Finding the thickness of a film with (100) faces that gives KGaF4 (I-4m2) a target electron affinity

This search asks at which thickness of a film with (100) faces the electron affinity of KGaF4 (I-4m2) reaches 4.52 eV, within 0.03 eV. LDA calculations in CP2K 2026.2 answer it. All structures use geometries that PBEsol relaxed beforehand. A run is possible at 3.7, 7.4, 11.2 and 14.9 Å, and at no setting in between or beyond.

The search begins at 7.4 Å, which gives 4.14 eV. Too low, but one run leaves the direction unknown. We therefore run at 11.2 Å, which yields 4.27 eV. The value moves toward the target without reaching it. We continue to 14.9 Å and obtain 4.53 eV. The result is close enough to the target, and no further run is needed.